Here the task is to pick, out of 12 crystals of two elements, one whose effective hole mass is 1.457 mₑ, within 0.070 mₑ. Each candidate is run separately with PBE in GPAW.

The table below lists the minimum direct gap of each candidate, as known from earlier calculations.

```
candidate,structure,minimum direct gap (eV)
MgTe,P6_3mc,2.36
K2Se5,P2_12_12_1,1.06
SiGe,P2_1/m,0.67
Si11Ge,Pmm2,0.70
SrO,rock salt,3.48
SiO2,P6_322,5.51
In2Se3,Cc,0.62
Si3Ge,Pm,0.66
AlP,zinc blende,3.06
MgF2,fluorite,6.82
Cs2Se5,P2_12_12_1,1.12
Mg3As2,P-3m1,0.87
```

For crystals of two elements, earlier results suggest that a larger minimum direct gap usually comes with a larger effective hole mass, so the choice follows that trend. The first candidate is MgF2, and its effective hole mass comes out as 2.036 mₑ. Since the result is above the target, I picked SiO2, with a smaller minimum direct gap of 5.51 eV, and got 1.719 mₑ. With the last result too high, SrO follows (minimum direct gap 3.48 eV, which is smaller), and it gives 0.875 mₑ. After three runs, I have to report no hit. The guiding rule, together with what the runs gave, puts the minimum direct gap of the wanted crystal between 3.48 eV and 5.51 eV, with 1.457 mₑ as the aim. No candidate left untried falls there. Nearest was SiO2, with 1.719 mₑ.